The aim is to find the pressure at which the density of La2SO2 (P-3m1) reaches 6.017 g/cm³, within 0.020 g/cm³. Calculations with PBEsol in Quantum ESPRESSO 7.5 are used to answer this. Only the settings 0, 2, 4, 6 and 8 GPa were available for the runs.

A first calculation at 0 GPa returns 5.898 g/cm³.

At this point the result is too low. It is known that pressure raises the density. This points the search toward 2 GPa, where the value is 6.004 g/cm³. That value is close enough to the target of 6.017 g/cm³, and no further runs are needed.